This section describes a search for the pressure that brings the lattice parameter c of ReW2MoS8 (P-6m2) to 24.1472 Å, within a tolerance of 0.0300 Å. All runs used rev-vdW-DF2 in Quantum ESPRESSO 7.5. The setting can take only the values 0, 0.5, 1, 1.5 and 2 GPa, and no other values were available for the calculations.

At 2 GPa, the first calculation yields 24.0189 Å. At this point the value is too low. It is known that pressure usually shortens the lattice parameters. Following this, we chose 1 GPa, which gives 24.2893 Å. Fitting a straight line to the last two points gives an estimate of about 1.53 GPa. The next run is at the nearest available setting, 1.5 GPa, and gives 24.1450 Å. This is within the tolerance of the target, and the search ends here.